### Biaxial strain in the (111) plane as a means of setting the density of TiCo4W (F-43m)

Using VASP 6.6.1 at the PBE level, we search for the biaxial strain in the (111) plane at which the density of TiCo4W (F-43m) equals 10.51 g/cm³ within 0.02 g/cm³. Runs could be performed exclusively at 0, +0.75, +1.5 and +2.25 %, and no intermediate settings were considered.

At 0 %, the first result is 10.71 g/cm³. The current value is too high. As stretching a crystal usually lowers its density, the appropriate next setting is +1.5 %, for which the calculation returned 10.50 g/cm³. The result agrees with the target of 10.51 g/cm³ within the tolerance, which concludes the search. The interpolated setting for exactly 10.51 g/cm³ is approximately +1.429 %.